The aim is to find the biaxial strain in the (001) plane giving Zn2SiGeN4 (P2_1) a band gap of 2.789 eV, accurate to 0.010 eV. Each run is an LDA calculation in VASP. We can run calculations at -0.5, 0, +0.5 and +1 % and at no other settings.

We start at 0 %, which gives 2.889 eV. Too high, then, and with one run there is no telling which direction helps. A run at -0.5 % follows and yields 2.940 eV. Drawing a straight line through the last two results puts the target at roughly +0.98 %. We therefore run at +1 %, the closest setting available, and get 2.759 eV. Between 0 % and +1 % the result crosses the target, so we run at +0.5 %, which sits between the two. This yields 2.828 eV. None of the available settings is within the tolerance. The target, 2.789 eV, falls between the results for +0.5 % and +1 %, and these two are neighbours. Of the two, +1 % is closer, with 2.759 eV. Drawing a straight line between the two results gives about +0.78 % for the target.